Here is our question. At which strain along [110] under uniaxial stress does the volume per atom of YScN2 (P4/mmm) reach 13.356 Å³, within 0.009 Å³? We answer it with SevenNet-0 calculations in SevenNet 0.13.0. Keep in mind that only a few settings are available. They are -1, 0, +1 and +2 %.

The first run is at -1 %. It gives 13.238 Å³. The current value is too low. Here the physics helps, since stretching a crystal usually gives it more volume. The next setting is therefore +1 %. It gives 13.355 Å³. This value lies within the tolerance. The search ends after two runs.